## TaNb3Bi4 (Pmm2): finding the pressure for a given lattice parameter a

Which pressure gives TaNb3Bi4 (Pmm2) a lattice parameter a of 3.831 Å, within 0.002 Å? Runs with PBE in GPAW settle this. We may carry out runs at 0, 1.5, 3 and 6 GPa and at no intermediate or additional settings.

Starting at 0 GPa, the calculation gives 3.843 Å.
At present the value is too high. It is known that pressure usually shortens the lattice parameters, so the search moves to 3 GPa. This gives 3.818 Å.
Linearly, the target would lie at about 1.4 GPa. The closest setting available is 1.5 GPa. It gives 3.830 Å.
This falls within the tolerance, which ends the search.